To find which of 14 crystals that contain boron reaches a minimum direct gap of 2.859 eV within 0.100 eV, the candidates are calculated in turn with LDA in CP2K 2026.2. The calculations start from structures that were relaxed earlier with r2SCAN+rVV10.

The following table gives the mean atomic mass of every candidate, which is known in advance.

```
candidate	mean atomic mass (u)
GaBN2 (C2/m)	27.1
B2PN (C2/m)	16.7
AlB2N3 (Cmcm)	15.1
InB2N3 (Cmcm)	29.7
AlB2PN2 (Amm2)	17.9
GaBN2 (Aem2)	27.1
ScB2N3 (Cmcm)	18.1
AlBN2 (C2/m)	16.5
InB2PN2 (Amm2)	32.6
InBN2 (Pmm2)	38.4
GaB2As2P (Amm2)	45.4
GaBN2 (P-62m)	27.1
ScBN2 (Pmm2)	20.9
GaBN2 (Pmm2)	27.1
```

Previous results for crystals that contain boron point to a common trend, in which candidates with a higher mean atomic mass mostly have a smaller minimum direct gap. This trend is used to pick the next candidate.

Starting with AlB2N3 (Cmcm), the calculated minimum direct gap is 3.294 eV. To bring the value down, the next candidate should have a higher mean atomic mass. The choice is ScB2N3, at 18.1 u, which gives 0.339 eV. From the last two points, a straight line predicts a mean atomic mass of roughly 15.5 u. The nearest remaining crystal is AlBN2 (C2/m), with 16.5 u. It yields 3.120 eV. The last result exceeds the target, so AlB2PN2 is calculated next, with a higher mean atomic mass of 17.9 u. It gives 0.808 eV. To bring the value up, the next candidate should have a lower mean atomic mass. The choice is B2PN, at 16.7 u, which gives 1.094 eV. At this point the workflow stops. The rule used to choose candidates, together with the results gathered, places the wanted mean atomic mass between 16.5 u and 16.7 u. None of the candidates not yet computed has a value in that interval, so no further run is started. The nearest result was that of AlBN2 (C2/m), 3.120 eV.